The question is which of 8 crystals of space group Fdd2 has a shear modulus of 129.9 GPa, within 5.0 GPa. The shear modulus is calculated with PET-MAD-S 1.6 in UPET, one candidate at a time. The following values of the volume per atom were calculated earlier. There is one per candidate.

```
candidate	volume per atom (Å³)
In2TeS	29.45
ZrP2S6	27.98
TiWSn4	21.22
SrSbBr	35.37
HfP2S6	27.52
HfSiGe	16.85
ZrHfN2	11.78
MoSiGe	14.11
```

Earlier results for crystals of space group Fdd2 show a trend. Those with a larger volume per atom mostly have a lower shear modulus. This trend guides the choice of candidates. Candidate one is SrSbBr. Its calculated shear modulus is 7.7 GPa. The last result is too low. A smaller volume per atom should help, so TiWSn4 (21.22 Å³) is calculated. It gives 48.0 GPa. This lies below the target. Next is ZrHfN2, whose volume per atom is smaller, at 11.78 Å³. Its result is 172.3 GPa. A linear estimate from the last two results points to a volume per atom near 15.00 Å³. The closest remaining candidate is MoSiGe (14.11 Å³). Its result is 126.5 GPa. This crystal meets the target. No further candidates were checked.